At what share of Cs replaced by K does the density of Cs3ScV2O8 (P-3m1) come to 4.3 g/cm³, within 0.1 g/cm³? To find out, we ran CHGNet 0.3.0 calculations in the chgnet package at several settings. Only the settings 0, 33.3, 66.7 and 100 % are available for runs, so the search is limited to these.

Starting from 66.7 %, the result is 3.4 g/cm³. Since the value is too low and one point alone gives no direction, we try 100 % next, which yields 2.9 g/cm³. From a straight line through the previous two points, the target should lie at roughly 7 %. Running at the nearest setting, 0 %, gives 4.2 g/cm³. That is close enough to the target of 4.3 g/cm³, and no further runs are needed.